Among 10 crystals that contain tantalum, the aim is a volume per atom of 13.1 Å³ within 0.2 Å³. Candidates are calculated one after another with PBE in the unnamed code. The following table lists the known mean atomic mass of every candidate.

```
candidate,mean atomic mass (u)
K2TaNbO6 (P4/mmm),44.80
TaVCN (Pmm2),64.48
Ta3Au (Pm-3n),184.95
Ta2W3 (Fmmm),182.68
KTaO3 (R3m),53.61
LiTa2Mo (Heusler),116.20
TiTaAlC (P-3m1),66.95
LiTaO3 (Cmcm),47.18
TaAgS3 (R3c),77.00
TaNbO4 (Cmmm),56.31
```

Among crystals that contain tantalum, a higher mean atomic mass has mostly gone with a larger volume per atom in earlier results, and the search uses this as a guide.

1. The search begins with TaAgS3, which gives 20.7 Å³.
2. Since the result is too high, the next candidate has a lower mean atomic mass. K2TaNbO6, with 44.80 u, gives 13.0 Å³.

That is close enough to 13.1 Å³, so the search stops after two runs.